**How to search crystals that contain chlorine for a target electronic permittivity**

We have 15 crystals that contain chlorine, and we want to find one with an electronic permittivity of 4.0, within 0.1. The electronic permittivity is calculated with PBE+D3(BJ) in VASP, one candidate at a time. For each candidate, the band gap is already known from earlier calculations. The table that follows lists them.

| candidate | structure | band gap (eV) |
|---|---|---|
| KNbCl6 | F-43m | 2.1 |
| KNbCl6 | I-4m2 | 2.1 |
| Ag2ICl | P4mm | 1.3 |
| CdHgCl4 | C2/m | 2.3 |
| MgCl2 | P-4m2 | 5.0 |
| Au4BrCl3 | Imm2 | 1.6 |
| TiCl4 | P2/c | 2.4 |
| Cd2BrCl3 | P3m1 | 2.9 |
| CdCl2 | R-3m | 3.4 |
| Be2BrCl3 | Cm | 6.1 |
| Mg2Br3Cl | P2/m | 4.6 |
| MgCl2 | Pmma | 4.4 |
| AlCl3 | C2/m | 5.1 |
| Mg2BrCl3 | P3m1 | 4.6 |
| ZrHfI4Cl4 | P2 | 1.9 |

Earlier calculations on crystals that contain chlorine show a trend that guides our choice: crystals of this kind with a larger band gap mostly have a lower electronic permittivity.

We begin the search with Cd2BrCl3. The result is 3.7. Too low. So the next pick has a smaller band gap. TiCl4, with 2.4 eV, gives 4.0. This matches the target of 4.0, so this crystal is the one we were looking for. The search took two runs.